Among 12 crystals that contain aluminium, we search for one with a volume per atom of 12.758 Å³ within 0.500 Å³, calculating each candidate separately with PET-OMAD-S in UPET 0.3.1.

The mean atomic mass is already known for each candidate and is listed in the table below.

\begin{tabular}{lrr}
\hline
candidate & structure & mean atomic mass (u) \\
\hline
TaNb2Al7Cu & Cm & 56.3 \\
Ti3AlC2 & P6\_3/mmc & 32.4 \\
Ta2Al5Ag & P4/mmm & 75.6 \\
AlGaIn2As4 & Pm & 78.3 \\
YAlN2 & P-4m2 & 36.0 \\
AlCu & CsCl type & 45.3 \\
YAl2 & cubic Laves & 47.6 \\
YSc2AlN4 & I4/mmm & 32.7 \\
AlBSbAs & R3m & 58.6 \\
Al2In6AsP7 & P3m1 & 64.7 \\
NaAlGe & half-Heusler & 40.9 \\
Al3Ga2InSb6 & P1 & 88.8 \\
\hline
\end{tabular}

The next candidate was chosen using a trend from earlier results for crystals that contain aluminium: a higher mean atomic mass mostly goes with a larger volume per atom.

The first calculation, for YAlN2, gives 13.825 Å³. Since the value is too high, the next candidate is Ti3AlC2, with a lower mean atomic mass of 32.4 u. Its result is 12.428 Å³. This is within the tolerance, and the search ended after two runs with this crystal.